My aim was to find the biaxial strain in the (100) plane for which the mean nearest-neighbour distance of La2LuY3O9 (Cm) comes to 2.264 Å with an accuracy of 0.002 Å. I did this with SevenNet-0 in SevenNet 0.13.0. I could only run the calculations at -3, -2, -1 and 0 %.

The first calculation was at 0 %, and the result was 2.284 Å. The value so far was too high. Since stretching a crystal usually moves its atoms apart, I moved to -1 %, which gave 2.277 Å. The straight line through the two most recent points meets the target at about -2.9 %, so I chose -3 % as the nearest possible setting. This gave 2.260 Å. One of the runs at -3 % and -1 % was above the target and the other below, so I chose -2 % between them and got 2.269 Å. Neither -3 % nor -2 % gives a result within the tolerance of the target, although the target of 2.264 Å lies between their results and the two settings are neighbours. The best I could get was 2.260 Å with -3 %. A straight line between the two results reaches the target at roughly -2.6 %.